Target mean nearest-neighbour distance for Zr2Mo3Sn2C3 (P3m1): a scan over pressure

The aim is to find the pressure at which the mean nearest-neighbour distance of Zr2Mo3Sn2C3 (P3m1) reaches 2.2968 Å, within 0.0030 Å. Calculations with PBE in GPAW 26.7.0 answer this. Only the settings 0, 3, 6 and 12 GPa were available for the runs.

The starting point is 3 GPa. It gives 2.2805 Å.
The result so far is too low. It is known that pressure usually brings the atoms closer together. The next run therefore uses 0 GPa. It gives 2.2970 Å.
The result falls within the tolerance. In total, the search took two runs.
By interpolation, the setting for exactly 2.2968 Å is about 0.04 GPa.